**Finding a target density for GeSn3C2 (P6_3mc) by varying the biaxial strain in the (0001) plane**

Using r2SCAN in VASP, we calculate the density of GeSn3C2 (P6_3mc) at several settings of the biaxial strain in the (0001) plane, looking for the one that gives 6.394 g/cm³ within 0.010 g/cm³. Runs are available at -2.25, -1.5, -0.75 and 0 % and at no other settings.

The first run, at −1.5 %, gives 6.469 g/cm³. Our current value is too high. Because stretching a crystal usually lowers its density, the next run uses −0.75 %, and the result is 6.392 g/cm³. That is within the tolerance, and no further runs are needed.